Among 9 crystals that contain tantalum, we seek a longitudinal speed of sound of 5.654 km/s, within 0.050 km/s. Each trial is one SevenNet-0 calculation in SevenNet.

Start from volume per atom, known for each candidate from earlier calculations.

```
candidate,volume per atom (Å³)
Ba2TaRuO6 (Fm-3m),13.83
LaScTa2O8 (Cm),13.88
ZrTaSi2Ge2 (C2),16.44
TaNbAg2O6 (C2),16.77
TaW3 (P2/m),16.63
Ti3TaC4 (Pm-3m),10.48
TaNb3CN3 (P3m1),13.66
Na3LiTa4O12 (R32),11.94
LuTaO4 (Pc),12.33
```

Earlier results for crystals that contain tantalum show that a larger volume per atom mostly goes with a lower longitudinal speed of sound. This guides the choice. First, TaNbAg2O6. Its longitudinal speed of sound comes out as 3.664 km/s. This is too low, so a crystal with a smaller volume per atom comes next: TaNb3CN3, with a volume per atom of 13.66 Å³. It gives 5.694 km/s. This crystal meets the tolerance and ends the search.